Which of 15 crystals that contain selenium comes to a mean nearest-neighbour distance of 2.66 Å, within 0.02 Å, is found by calculating the candidates one after another with PBE in VASP 6.6.1. The following table shows the mean atomic mass of each candidate, a property available before the search begins.

| candidate | structure | mean atomic mass (u) |
|---|---|---|
| CrSe | wurtzite | 65.48 |
| Sc2GeSe2S2 | Imm2 | 54.94 |
| In2CuAgSe2S2 | C2 | 77.89 |
| ZnCd3Te2Se2 | Fmm2 | 101.97 |
| ZnCd3Te2Se2 | P3m1 | 101.97 |
| CdSnTeSe | R3m | 109.42 |
| Pb3Te2Se | P-3m1 | 159.30 |
| Nb2ZnSe6 | P4_2/mnm | 80.56 |
| Zn2Cd2HgSe4S | Cm | 90.41 |
| MgCuSeS | Pmm2 | 49.72 |
| GeSe2 | rutile | 76.86 |
| ZrHf3Se8 | P-4m2 | 104.87 |
| MgZn4Te4Se | Imm2 | 87.52 |
| MgZnPb6Se8 | P2/m | 122.79 |
| CdHg3Se4 | P-43m | 128.76 |

The choice of candidates is guided by what earlier results show for crystals that contain selenium: a higher mean atomic mass usually comes with a larger mean nearest-neighbour distance. First in line is Pb3Te2Se, with a result of 3.20 Å. The result is above the target. Turning to a crystal with a lower mean atomic mass, we pick Zn2Cd2HgSe4S (90.41 u) and get 2.53 Å. Joining the last two results with a straight line points to a mean atomic mass near 103.78 u. The closest remaining candidate is ZrHf3Se8, at 104.87 u, which yields 2.68 Å. The value now falls within the accepted range around the target, so this is the crystal the search was after.